We seek the pressure for which the density of CoCuAgSn (F-43m) equals 10.233 g/cm³ within 0.060 g/cm³. The calculations are done with PBEsol using GPAW. Runs were possible only at the settings 0, 2.5, 7.5 and 10 GPa.

The first run, at 0 GPa, gives 9.866 g/cm³. The result so far is too low. It is known that pressure raises the density. The next run therefore uses 2.5 GPa. It gives 10.037 g/cm³. A linear estimate from the last two points puts the target near 5.4 GPa. We run at 7.5 GPa, the closest setting available. The result is 10.362 g/cm³. Neither 2.5 GPa nor 7.5 GPa gives a result within the tolerance. Their results lie on opposite sides of the target of 10.233 g/cm³. The closest value is 10.362 g/cm³, from 7.5 GPa. Linear interpolation between them gives approximately 5.5 GPa.